I search 11 crystals that contain zinc for a mean nearest-neighbour distance of 1.87 Å, within 0.03 Å, calculating each candidate in turn with PBEsol in VASP 6.6.1.

Below, each candidate is listed with its mean atomic mass, which I already have.

| candidate | structure | mean atomic mass (u) |
|---|---|---|
| Sc4MnZnSe8 | F-43m | 66.57 |
| Zn5CdAs4 | P-42m | 73.90 |
| MgZn3Si4N8 | P1 | 27.80 |
| HfZn4SnO8 | P2/m | 49.05 |
| MgZn5O6 | C222 | 37.27 |
| MgZnGeO4 | Imma | 32.33 |
| LaZnSb2 | P4/nmm | 111.95 |
| ZnIn2Te4 | I-4 | 115.06 |
| Zn4Bi2S | P4/mmm | 101.65 |
| Zn3Ag3Sn2 | Pm | 94.65 |
| MgZn5Cd2O8 | Pm | 44.00 |

In earlier results for crystals that contain zinc, the mean nearest-neighbour distance was mostly larger when the mean atomic mass was higher. This guides the search. For Sc4MnZnSe8, the first candidate, the mean nearest-neighbour distance comes out as 2.52 Å. That is too high, so I take a crystal with a lower mean atomic mass next: MgZn3Si4N8, whose mean atomic mass is 27.80 u. It gives 1.82 Å. The straight line through the last two results crosses the target at a mean atomic mass near 30.57 u. The nearest candidate still open is MgZnGeO4, with 32.33 u, and its result is 1.87 Å. With this crystal the search is complete after three runs.